This search looks for a crystal with a mean nearest-neighbour distance of 2.24 Å, within 0.03 Å, among 11 crystals of space group Amm2. Each candidate is calculated separately with MACE-MPA-0 as implemented in MACE 0.3.16. The table below gives the known mean atomic mass of every candidate.

\begin{tabular}{lr}
\hline
candidate & mean atomic mass (u) \\
\hline
Sr4In2PN & 78.14 \\
Sr4Al2PN & 56.18 \\
FeCoB2 & 34.10 \\
Zn7CuO8 & 40.57 \\
Mn2Fe3Ni3Pt4 & 102.82 \\
Sr4Ga2PN & 66.86 \\
BaSrZr2O6 & 50.34 \\
Zr2HfTiO8 & 44.73 \\
AlGa3Sb2P2 & 67.70 \\
Ba4HfTi2SnO12 & 56.71 \\
Al3NiCuRu & 50.71 \\
\hline
\end{tabular}

Among crystals of space group Amm2, a higher mean atomic mass has in earlier results mostly gone with a larger mean nearest-neighbour distance, and the choice is made accordingly.

Sr4In2PN is calculated first. Its mean nearest-neighbour distance is 2.85 Å.

With the value too high, the next choice is Zr2HfTiO8, whose mean atomic mass of 44.73 u is lower. The calculation gives 2.01 Å.

A straight line through the last two results places the target at a mean atomic mass of about 53.88 u. Of the remaining candidates, Sr4Al2PN comes closest, at 56.18 u, and gives 2.76 Å.

The last two results, taken on a straight line, reach the target at a mean atomic mass of approximately 48.24 u. The candidate closest to this value is BaSrZr2O6 (50.34 u), for which the result is 2.24 Å.

The result agrees with the target of 2.24 Å within the tolerance, and this crystal is therefore the one that was sought.